This search goes through 12 crystals that contain hafnium one at a time, calculating the formation energy with PBE in GPAW, until one reaches −0.96 eV/atom within 0.10 eV/atom.

Below, for each candidate, is its mean atomic mass, which is known beforehand.

```
candidate   structure  mean atomic mass (u)
ZrHf3N4        I4/mmm                  85.3
HfTaCo4Ge4       Cmmm                  88.6
Zr2HfTiSe8      P-4m2                  86.7
HfSnPb2O6      P4/mmm                  80.8
BaHfAl2O6          R3                  46.6
KHfAsCl2        P-6m2                  72.7
HfTi2CN2         P3m1                  52.4
HfCO4              Cc                  42.4
HfCoSi2          Pmma                  73.4
Hf2GeO6          C222                  58.4
HfTaN2            P-6                  96.9
HfW3Si3Ge          Pm                 110.9
```

For crystals that contain hafnium, earlier data show a higher formation energy mostly accompanying a higher mean atomic mass. That trend informs which candidate comes next. The calculation for HfW3Si3Ge, the first candidate, gives −0.10 eV/atom. Too high. Moving to a lower mean atomic mass, we try HfTaCo4Ge4 (88.6 u), which gives −0.23 eV/atom. Since that is too high, KHfAsCl2 is run next for its lower mean atomic mass (72.7 u). It gives −1.35 eV/atom. By a linear estimate the target sits at a mean atomic mass of about 78.2 u, so the next candidate is HfSnPb2O6, with 80.8 u, the nearest of those left. Result: −1.91 eV/atom. Against expectation, HfSnPb2O6 lands further from the target. Mean atomic mass is evidently not the only factor, and the search continues. Since that is too low, Zr2HfTiSe8 is run next for its higher mean atomic mass (86.7 u). It gives −0.98 eV/atom. This is the crystal we were looking for, so the search stops here.